## Ta3WMo4N4 (P4mm): adjusting biaxial strain in the (001) plane to reach a required volume per atom

Problem: determine the biaxial strain in the (001) plane that gives Ta3WMo4N4 (P4mm) a volume per atom of 11.882 Å³ ± 0.020 Å³. Method: PBEsol, as run in VASP 6.6.1. Only the settings -1.5, -0.75, 0, +0.75 and +1.5 % can be computed.

The first run, at +1.5 %, gives 12.300 Å³. Result so far: too high. Physical basis for the next step: stretching a crystal usually gives it more volume. Next setting: +0.75 %, giving 12.181 Å³.

The direction was right, but the value is still short of the target. A run further along, at 0 %, gives 12.069 Å³. A linear estimate gives about -1.25 %. The next run uses the nearest available setting, -1.5 %, and yields 11.869 Å³. The target is reached within the tolerance after four runs, and the search ends here.